The search covers 8 crystals that contain oxygen. Goal: a density of 10.68 g/cm³, within 0.20 g/cm³. Each candidate is run separately with PBEsol+D4 in VASP. Each candidate comes with a known mean atomic mass, as follows:

| candidate | mean atomic mass (u) |
|---|---|
| SiO2 (Imma) | 20 |
| NaCrO2 (R-3m) | 27 |
| KTaO3 (cubic perovskite) | 54 |
| PbO2 (fluorite) | 80 |
| SnO2 (Pa-3) | 50 |
| La2O3 (P-3m1) | 65 |
| Li2O (antifluorite) | 10 |
| ZnO (wurtzite) | 41 |

For crystals that contain oxygen, a higher mean atomic mass has mostly come with a higher density in earlier results, and the choice uses this.

First up: KTaO3. Result: 7.05 g/cm³. The last result is below the target, so the search moves to a higher mean atomic mass. PbO2, with 80 u, gives 10.61 g/cm³. Done in two runs: this crystal is the one that was looked for.